This search looks for the biaxial strain in the (100) plane that brings the in-plane stress of AlGaIn2P4 (I-4) to -1.27 GPa (tolerance 0.20 GPa). Calculations use PBEsol in VASP 6.6.1. The available settings are limited to -2, -1, +1 and +2 %, and the answer must be sought among these.

First run at -2 %: -2.33 GPa.

-1 % is the next setting to try, since the current value is too low and more stretching needs more tensile stress. It comes out at -1.13 GPa.

This falls within the tolerance of the target, and the search ends after two runs.